Which of 8 crystals of space group P4/mmm that contain carbon has a phonon-limited resistivity at 300 K of 20.8 μΩ cm, within 0.4 μΩ cm? We calculate the phonon-limited resistivity at 300 K with r2SCAN in the unnamed plane-wave code, one candidate at a time.

From earlier calculations we already know the Fermi velocity of every candidate. Here they are:

| candidate | mean Fermi velocity (×10⁵ m/s) |
|---|---|
| Hf2CN | 9.5 |
| ZrNbC2 | 7.1 |
| HfTiCO | 6.4 |
| HfNbC2 | 7.5 |
| ZrTaC2 | 8.0 |
| Zr2CN | 8.5 |
| ZrHfCN | 9.0 |
| Ti2CN | 6.3 |

For crystals of space group P4/mmm that contain carbon, a higher Fermi velocity mostly goes with a lower phonon-limited resistivity at 300 K, according to earlier results. This helps us decide which candidate to try. The first candidate is HfTiCO, and its phonon-limited resistivity at 300 K comes out as 23.6 μΩ cm. Too high. Next is ZrNbC2, whose Fermi velocity is higher, at 7.1 ×10⁵ m/s. Its result is 26.3 μΩ cm. Unexpectedly, ZrNbC2 lands further from the target than before. The Fermi velocity alone does not decide the result. We keep searching. We need a lower result, which points to a higher Fermi velocity. Zr2CN, with 8.5 ×10⁵ m/s, gives 14.6 μΩ cm. From a linear estimate based on the last two runs, the target should lie at a Fermi velocity near 7.8 ×10⁵ m/s. The closest candidate left is ZrTaC2, with 8.0 ×10⁵ m/s. Its result is 20.5 μΩ cm. We are within the tolerance now, so the search stops here with this crystal after four runs.